The aim is to find which of 16 crystals of space group P-4m2 has a volume per atom of 7.812 Å³, within 0.500 Å³. The volume per atom is calculated for one candidate at a time with PBE+D3(BJ) in SIESTA.

The mean atomic mass is already known for each candidate and is listed in the table below.

\begin{tabular}{lr}
\hline
candidate & mean atomic mass (u) \\
\hline
GaInAs2 & 84 \\
MgZnSe2 & 62 \\
MgCu2Se2 & 62 \\
Zn3HgS4 & 66 \\
Ga2SbP & 73 \\
GaBP2 & 36 \\
GaAlP2 & 40 \\
Ga2AsP & 61 \\
AlBN2 & 16 \\
Al2SbP & 52 \\
Ga2SbAs & 84 \\
Ga2BiAs & 106 \\
AlInAs2 & 73 \\
AlBP2 & 25 \\
GaInSb2 & 107 \\
GaInP2 & 62 \\
\hline
\end{tabular}

For crystals of space group P-4m2, earlier results show that a higher mean atomic mass mostly goes with a larger volume per atom, and the choice of candidates followed this trend. The first calculation, for GaInAs2, gives 26.019 Å³. Because this is too high, we move to a lower mean atomic mass and calculate AlBN2, whose mean atomic mass is 16 u. This gives 8.077 Å³. The calculation for AlBN2 gives 8.077 Å³, which meets the target of 7.812 Å³. In total, two runs were needed.